For Pt2Si (I4/mmm), the thickness of a film with (100) faces is sought at which the mean nearest-neighbour distance equals 2.454 Å to within 0.001 Å. Each run uses PET-OMat-S in UPET 0.3.1. Calculations are available only at 6, 7.9, 9.9 and 11.9 Å.

We start at 9.9 Å, which gives 2.460 Å. This exceeds the target. A second run at 6 Å is needed to find the direction, and it gives 2.451 Å. The target lies between the results at 6 Å and 9.9 Å, so the next run is at 7.9 Å, between the two. It gives 2.455 Å. The result lies within the tolerance, so the search stops here.